The aim is the pressure that brings the static permittivity of NaBiS2 (R-3m) to 30.4 within 0.4. The calculations use PBEsol in the unnamed code. Calculations are available only at 0, 1.5, 3 and 4.5 GPa.

Starting at 0 GPa, we obtain 39.0. The first run sat at the edge of the available settings and exceeded the target. The search therefore moved inward to 3 GPa, where the result was 32.4. Drawing a straight line through the last two results gives about 3.9 GPa for the target. At 4.5 GPa, the nearest setting available, the result is 30.5. With this, the search for 30.4 is complete after three runs.